**Strain along [100] under uniaxial stress required for a target volume per atom in TiAl6W (C2/m)**

For TiAl6W (C2/m), the strain along [100] under uniaxial stress is varied until the volume per atom is within 0.01 Å³ of 14.99 Å³. The runs use PBEsol in VASP 6.6.1. Only the following settings can be computed: -1, -0.5, 0, +0.5 and +1 %.

The first run, at 0 %, gives 15.08 Å³.

The last result is too high. Given that stretching a crystal usually gives it more volume, the search moves to -0.5 %. This setting yields 15.04 Å³.

The last two runs define a straight line that meets the target at about -1.12 %. Running at the nearest available setting, -1 %, gives 14.99 Å³.

This run is within the tolerance. No further settings are tried.